Among 14 crystals of two elements, we look for one with a shear modulus of 49.13 GPa, within 4.00 GPa. The shear modulus is calculated with SevenNet-l3i5 using SevenNet, for one candidate after another.

We begin with what is already known. Earlier calculations provide the mean nearest-neighbour distance for every candidate, and these values are collected here.

| candidate | structure | mean nearest-neighbour distance (Å) |
|---|---|---|
| IrPb | P6/mmm | 2.857 |
| Fe5Pd | P-6m2 | 2.455 |
| ZnO | rock salt | 2.169 |
| AgPt3 | Cu3Au type | 2.834 |
| ZrHf | R-3m | 3.190 |
| CoRh | P3m1 | 2.529 |
| YS | rock salt | 2.770 |
| Fe7Ni | Fm-3m | 2.542 |
| RuSi | P2_13 | 2.389 |
| Fe3Si | Pm-3n | 2.313 |
| Li5Bi | R32 | 3.040 |
| SiGe | zinc blende | 2.422 |
| TiIr7 | Fm-3m | 2.732 |
| ScN | NiAs type | 2.279 |

Among crystals of two elements, earlier results show a general pattern: where the mean nearest-neighbour distance is larger, the shear modulus is mostly lower. This helps guide the search. The first candidate is Fe7Ni, with a shear modulus of 38.34 GPa. That is too low, so the next candidate should have a smaller mean nearest-neighbour distance: Fe5Pd, at 2.455 Å. It gives 50.82 GPa. With this result the search ends: this crystal is the one that was looked for.